The task: find the pressure that gives Ti2Mo2CN (I-4m2) a lattice parameter a of 4.1882 Å, within 0.0020 Å. We use PBEsol in GPAW. The available runs use 0, 3, 6 and 12 GPa, and nothing lies in between.

We start at 0 GPa and obtain 4.1997 Å. So far the value is too high. We know that pressure usually shortens the lattice parameters. This points to 3 GPa as the next setting, and it yields 4.1884 Å. That is close enough to the target of 4.1882 Å, and the search ends here.